# Searching crystals that contain tungsten for a wanted mean nearest-neighbour distance

Among 10 crystals that contain tungsten, we want one whose mean nearest-neighbour distance is 2.0993 Å, within 0.0200 Å. The mean nearest-neighbour distance comes from PET-OMat-S calculations in UPET, one crystal at a time.

The table below lists the known mean atomic mass of each candidate.

```
candidate           mean atomic mass (u)
NbW3Si8 (C2/m)                        72
NbWC2 (P4/mmm)                        75
Ta2Nb3WC3N3 (P31m)                    75
Ga12W (Im-3)                          79
AgW3 (Cu3Au type)                    165
Co2W (cubic Laves)                   101
AgIrW2 (Pmm2)                        167
Sr2NiWO6 (I4/m)                       51
TaW3 (Cmmm)                          183
AlIrWMo (Pmmm)                       125
```

For crystals that contain tungsten, earlier results show that a higher mean atomic mass mostly goes with a larger mean nearest-neighbour distance. We use this to pick the next candidate.

The search begins with NbW3Si8, which gives 2.6352 Å.

The result is too high. Next comes a crystal with a lower mean atomic mass. We take Sr2NiWO6 (51 u) and get 2.0955 Å.

This value is close enough to 2.0993 Å. We have found our crystal.